We sought to identify which of 11 crystals of three elements has a mean nearest-neighbour distance of 2.3623 Å, to within 0.0500 Å, by calculating the mean nearest-neighbour distance of one candidate at a time with MACE-MPA-0 in MACE.

The following table gives the known mean atomic mass of each candidate.

```
candidate         mean atomic mass (u)
MgMn2Ir (Ama2)                      82
K4TeSe (R-3m)                       60
MgSc2S4 (spinel)                    35
Mn3AlPt4 (Im-3m)                   122
ZnCo4Ge3 (R3)                       65
Rb5AgTe3 (P-62m)                   102
GaRu2P (P2_1)                       76
ZrNbO4 (Pc)                         41
Ge2Sn3O10 (Cmmm)                    44
HfTiS4 (R-3m)                       59
HfTi3N4 (P-6m2)                     47
```

In previous work on crystals of three elements, crystals with a higher mean atomic mass were found for the most part to have a larger mean nearest-neighbour distance. This observation informed the order in which candidates were examined.

For the first candidate, Ge2Sn3O10, the calculation gave 1.9605 Å. Since the value was too low, ZnCo4Ge3 was calculated next, its mean atomic mass of 65 u being higher. The result was 2.3749 Å. As the value lies within the tolerance, this is the crystal sought, found after two runs.